The search is among 8 films that contain phosphorus. The target is a minimum direct gap of 1.074 eV, within 0.030 eV. Calculations are made singly, with PBEsol in VASP 6.6.1. For each candidate, mean nearest-neighbour distance has already been calculated. The results are given in the table.

| candidate | crystal structure | film | mean nearest-neighbour distance (Å) |
|---|---|---|---|
| Al2GaIn2P5(010) | Cm | 6.0 Å | 2.3755 |
| Al3In2As2P3(11-20) | R3m | 6.1 Å | 2.3980 |
| BP(110) | zinc blende | 8.0 Å | 1.9203 |
| In3SbAsP(100) | Imm2 | 10.9 Å | 2.6178 |
| AlGa2AsP2(100) | I-4m2 | 5.9 Å | 2.3643 |
| K4HgP2(11-20) | R-3m | 11.2 Å | 2.8311 |
| BiPO4(001) | Cmcm | 7.2 Å | 1.6730 |
| Al5As4P(010) | Cm | 8.0 Å | 2.4012 |

Earlier results for films that contain phosphorus show that those with a larger mean nearest-neighbour distance mostly have a smaller minimum direct gap. This is used to guide the choice.

First, Al3In2As2P3(11-20) is calculated. The result is 0.567 eV.

The value is too low. The next candidate, AlGa2AsP2(100), has a smaller mean nearest-neighbour distance (2.3643 Å). For it, 0.651 eV is obtained.

This is too low. So a crystal with a smaller mean nearest-neighbour distance is taken next: BP(110), with 1.9203 Å. It gives 1.092 eV.

This is the crystal that was looked for, and the search ends.